For Cd (hcp), we search for the biaxial strain in the (10-10) plane that brings the density to 8.59 g/cm³ within 0.02 g/cm³. Each run is a PBE calculation in SIESTA. For this question the available settings are -1.5, -0.75, 0, +0.75 and +1.5 %. Intermediate values cannot be run.

We start at 0 % and obtain 8.50 g/cm³. The result so far is too low, and stretching a crystal usually lowers its density. On that basis the search continues with -0.75 %, which returns 8.58 g/cm³. This is within the tolerance, so the search ends here.